Selecting from crystals of space group P4/m by density of states near the Fermi level

The question is which of 12 crystals of space group P4/m has a density of states near the Fermi level of 0.444 states/eV per atom. A tolerance of 0.020 states/eV per atom is allowed. Each candidate is calculated one at a time with PBEsol in the unnamed plane-wave code. For every candidate, the mean atomic mass is already known. It is listed below.

| candidate | mean atomic mass (u) |
|---|---|
| Ta2In3 | 141 |
| CrReSe6 | 89 |
| ReWS6 | 70 |
| LuYAl4C4 | 42 |
| Ti2Ga3 | 61 |
| Ga3Mo2 | 80 |
| CrReTe6 | 125 |
| BaSrCa8 | 55 |
| Li2NbBiO6 | 41 |
| Ta2Ga3 | 114 |
| CrReS6 | 54 |
| Ta2Al3 | 89 |

Among crystals of space group P4/m, a higher mean atomic mass mostly goes with a higher density of states near the Fermi level. Earlier results show this. We use it to pick the next candidate. The search begins with Ga3Mo2. It gives 0.596 states/eV per atom. The result lies above the target. So we move to a lower mean atomic mass. Ti2Ga3, with 61 u, gives 0.535 states/eV per atom. Too high. The next candidate needs a lower mean atomic mass. We take BaSrCa8, at 55 u. The result is 1.273 states/eV per atom. BaSrCa8 did not behave as expected. Its value moved away from the target. The mean atomic mass alone does not decide the result. We continue. Because the value exceeds the target, Li2NbBiO6 is tried next, since its mean atomic mass of 41 u is lower. It returns 0.034 states/eV per atom. A linear estimate asks for a mean atomic mass of about 46 u. Of the remaining crystals, LuYAl4C4 is nearest, with 42 u. This gives 0.287 states/eV per atom. The value is too low. We choose CrReS6, whose mean atomic mass is higher, at 54 u. It returns 0.449 states/eV per atom. This crystal meets the target of 0.444 states/eV per atom. The search stops here.